Among 11 crystals that contain cadmium, the one with a band gap of 1.499 eV, within 0.100 eV, was sought. The band gap was calculated for one candidate at a time at the LAK level with VASP 6.6.1. Prior to these calculations, all structures were relaxed at the r2SCAN level.

The candidates are listed below together with their known mean atomic mass.

\begin{tabular}{lr}
\hline
candidate & mean atomic mass (u) \\
\hline
Nb2Cd3Sb3P (R3m) & 102 \\
CdSnPb2S4 (P4/mmm) & 97 \\
Zn2Cd3HgSe6 (Cm) & 95 \\
CdZnS2 (I-42d) & 60 \\
ZnCdO2 (P3m1) & 52 \\
CdAu2SiTe4 (I-42m) & 131 \\
MgAlIn3CdS8 (R3m) & 55 \\
Zn2Cd3HgS6 (Cm) & 72 \\
Nb2Cd3Sb4 (P-43m) & 112 \\
Cd2TeSe (P3m1) & 108 \\
Mg2Cd3Te5 (R3m) & 102 \\
\hline
\end{tabular}

For crystals that contain cadmium, earlier results indicate that the band gap is mostly smaller when the mean atomic mass is higher. This relation was applied in selecting the candidates.

A value of 2.581 eV was obtained for the first candidate, MgAlIn3CdS8. Since the value exceeded the target, Zn2Cd3HgSe6, with a higher mean atomic mass of 95 u, was calculated next, yielding 1.117 eV. A crystal with a lower mean atomic mass was required, since the result was too low. For Zn2Cd3HgS6, with 72 u, the calculation yielded 1.687 eV. The search was ended without a match after three runs. From the results obtained and the rule used to guide the search, the wanted crystal would be expected to have a mean atomic mass between 72 u and 95 u, but none of the untried candidates falls within this interval. The closest value was found for Zn2Cd3HgS6, at 1.687 eV.